# Searching among crystals of space group P2_1 that contain oxygen for a chosen electronic permittivity

Calculations with PBE, run in VASP 6.6.1, are used here to find which of 8 crystals of space group P2_1 that contain oxygen has an electronic permittivity of 4.761, within a tolerance of 0.100, testing one candidate at a time.

The table below gives the minimum direct gap for each candidate, taken from earlier calculations.

```
candidate	minimum direct gap (eV)
ZrGeO4	3.02
CsSbH2O4	2.84
ZrSiN2O	3.24
TiSiN2O	2.44
HfSiN2O	3.73
CsAsH2O4	3.91
LuNbO4	3.00
CsPH2O4	5.19
```

Among crystals of space group P2_1 that contain oxygen, a larger minimum direct gap has mostly gone together with a lower electronic permittivity in earlier results, and the search makes use of this.

The first candidate is CsSbH2O4, whose electronic permittivity comes out at 2.649. To bring the value up toward the target, we take TiSiN2O, with a smaller minimum direct gap of 2.44 eV. Its result is 4.806. That result lies within the tolerance, which makes this crystal the one being sought. The search ends after two runs.